The runs below search 13 crystals that contain zinc for one with a bulk modulus of 45.69 GPa, within 1.00 GPa. Candidates are taken in turn, and each is calculated with PET-OMAD-S in UPET.

Values of the mean nearest-neighbour distance for all candidates, taken from earlier calculations, appear in the following table.

```
candidate              mean nearest-neighbour distance (Å)
Zn3Cd3Te5S (Cm)                                      2.594
ZnBeTeSe (R3m)                                       2.325
MgZnCdTe3 (P3m1)                                     2.711
MgZn2SeS2 (P3m1)                                     2.374
ZnCd4Se2S3 (Imm2)                                    2.469
ZnBe2Cd4HgSe8 (Cm)                                   2.409
LiZnSb (half-Heusler)                                2.726
Na2Zn2SiSe (P4mm)                                    2.674
Na6ZnGe2 (C2/m)                                      2.819
HgZnTe2 (P-4m2)                                      2.689
Zn2BeSe3 (I-4m2)                                     2.343
NaScZn4N4 (P2/m)                                     2.064
ZnCdHgTe3 (P3m1)                                     2.723
```

In earlier results for crystals that contain zinc, a lower bulk modulus mostly appears together with a larger mean nearest-neighbour distance, and the search used this relation to decide which candidates to calculate.

The first candidate is ZnBe2Cd4HgSe8, which gives 55.30 GPa. Since the value lies above the target, the search moves to a larger mean nearest-neighbour distance and takes ZnCd4Se2S3 (2.469 Å), which yields 58.36 GPa. With ZnCd4Se2S3, the result moved the wrong way despite the rule of thumb, so other factors besides the mean nearest-neighbour distance play a part. The search is continued. Since the value lies above the target, the search moves to a larger mean nearest-neighbour distance and takes Zn3Cd3Te5S (2.594 Å), which yields 46.28 GPa. This crystal is therefore the one the search was looking for, found after three runs.